## Adjusting the biaxial strain in the (0001) plane to reach a set minimum direct gap in CdS (wurtzite)

To establish the biaxial strain in the (0001) plane that gives CdS (wurtzite) a minimum direct gap of 1.085 eV (tolerance 0.006 eV), a series of PBE calculations was performed with VASP. Runs are available at 0, +1, +2 and +3 % and at no other settings.

The search started at 0 %, where the value obtained was 1.106 eV. An extreme setting was used for the first run, and its value exceeded the target. The remaining candidates therefore all lay to one side of it. Moving to +1 % gave 1.088 eV. The result is within the tolerance, and no further runs were needed. In total the search took two runs.